Which of 15 crystals of space group P2/m has a mean nearest-neighbour distance of 2.710 Å, within 0.040 Å? The mean nearest-neighbour distance is calculated for one candidate at a time with PBE in VASP 6.6.1.

Known values of mean atomic mass for the candidates are listed in the following table.

| candidate | mean atomic mass (u) |
|---|---|
| GeSn3O8 | 46 |
| Sc2InBN4 | 34 |
| YScAlGaN4 | 36 |
| TiW3 | 150 |
| Mg3Zn3N4 | 33 |
| TiIrMo2O8 | 47 |
| YScAlInN4 | 41 |
| TlAgB4C4 | 40 |
| SiGeSn2 | 85 |
| WMo7N8 | 60 |
| CoNi2WSi8 | 49 |
| CaAl2C2 | 24 |
| ZrHfTi2O8 | 41 |
| Zr2Ti2Al3Ga | 54 |
| ZrW3O8 | 64 |

Previous calculations on crystals of space group P2/m show that a larger mean nearest-neighbour distance is mostly found together with a higher mean atomic mass. The next candidate is chosen with this in mind.

For the first candidate, CoNi2WSi8, the mean nearest-neighbour distance comes out as 2.346 Å.

The last value being too low, SiGeSn2 follows, with a higher mean atomic mass of 85 u. It returns 2.593 Å.

The result is too low, so a crystal with a higher mean atomic mass is taken next: TiW3, with a mean atomic mass of 150 u. It gives 2.723 Å.

This crystal therefore meets the requirement, and the search concludes after three runs.